# Finding a crystal with a chosen work function among films with (010) faces that contain germanium

To find which of 9 films with (010) faces that contain germanium has a work function of 4.336 eV within 0.020 eV, I calculated the work function for one candidate at a time with r2SCAN in GPAW. Earlier calculations give the following mean nearest-neighbour distances for the candidates:

| candidate | crystal structure | film | mean nearest-neighbour distance (Å) |
|---|---|---|---|
| TiGe2(010) | Fddd | 10.7 Å | 2.60 |
| Si2GeC5(010) | Cm | 4.5 Å | 1.65 |
| Mo2Si3Ge(010) | Amm2 | 4.6 Å | 2.52 |
| W2Si3Ge(010) | Amm2 | 6.9 Å | 2.52 |
| WMoSi3Ge(010) | Amm2 | 6.8 Å | 2.54 |
| TiNiGe(010) | Pnma | 3.8 Å | 2.36 |
| MoSiGe(010) | Fdd2 | 4.4 Å | 2.51 |
| PdRuGe2(010) | Pmn2_1 | 11.6 Å | 2.48 |
| PdGe(010) | Pnma | 7.1 Å | 2.46 |

What helps in picking candidates is that, for films with (010) faces that contain germanium, earlier results mostly pair a larger mean nearest-neighbour distance with a smaller work function.

I started with WMoSi3Ge(010), which gives 4.302 eV. Too low. A smaller mean nearest-neighbour distance should help, so MoSiGe(010) is next, with a mean nearest-neighbour distance of 2.51 Å, and it gives 4.338 eV. So this crystal is the one, found after two runs.